The question here is which biaxial strain in the (0001) plane gives BaTiO3 (R3m) a band gap of 4.11 eV, within 0.01 eV, and we settled it with G0W0@PBE calculations in VASP 6.6.1. We took structures that had already been relaxed with PBE. The available runs are restricted to -1.6, -0.8, 0 and +0.8 %, and intermediate settings were not computed.

Starting at −0.8 %, we obtain 4.20 eV. This is too high, and since one run does not show which way to go, we made a second run at 0 %, which gives 4.26 eV. A straight line through the last two runs reaches the target at about −2.00 %. The nearest available setting is −1.6 %, which gives 4.11 eV. This is within the tolerance, which ends the search after three runs.